Which of 8 crystals of space group P-6m2 that contain carbon has a phonon-limited resistivity at 300 K of 25 μΩ cm, within 1 μΩ cm? The phonon-limited resistivity at 300 K is calculated with PBEsol in the unnamed plane-wave code, one candidate at a time.

Here are the Fermi velocities of all candidates, taken from earlier calculations.

| candidate | mean Fermi velocity (×10⁵ m/s) |
|---|---|
| ZrVC2 | 4.116 |
| Mo2AlC | 3.606 |
| Nb2SiC | 3.145 |
| Mo2GeC | 4.417 |
| V2CN | 4.194 |
| Ti2CN | 4.504 |
| AlMoC2 | 7.706 |
| ZrMoC2 | 4.252 |

The choice is guided by a trend seen earlier for crystals of space group P-6m2 that contain carbon. Those with a higher Fermi velocity mostly show a lower phonon-limited resistivity at 300 K.

For Nb2SiC, the first candidate, the result is 48 μΩ cm. That is above the target, so the next candidate has a higher Fermi velocity: Ti2CN, at 4.504 ×10⁵ m/s. It gives 18 μΩ cm. A linear estimate through the last two points gives a Fermi velocity of about 4.187 ×10⁵ m/s. The remaining crystal closest to that is V2CN, at 4.194 ×10⁵ m/s. It comes out at 14 μΩ cm. V2CN does not follow the rule of thumb: its result is further from the target. Other factors besides Fermi velocity play a part, so we go on. Since the value lies below the target, we take Mo2AlC, whose Fermi velocity is lower at 3.606 ×10⁵ m/s. Its result is 25 μΩ cm. The result is within the tolerance. This is the crystal we were searching for.